The aim was to find the biaxial strain in the (0001) plane at which the volume per atom of KTlBr2 (P-3m1) reached 35.268 Å³, within 0.030 Å³. Calculations with PBEsol in Quantum ESPRESSO 7.5 were used to answer this. The set of settings at which runs could be made was restricted to -0.5, 0, +0.5 and +1 %.

The search began at 0 %, which gave 35.110 Å³. The current value was too low, and stretching a crystal usually gives it more volume. Accordingly, +0.5 % was chosen as the next setting. Its run gave 35.270 Å³. With the result within the tolerance around the target of 35.268 Å³, the search was complete after two runs. Interpolating between the runs, exactly 35.268 Å³ would have been reached at about +0.494 %.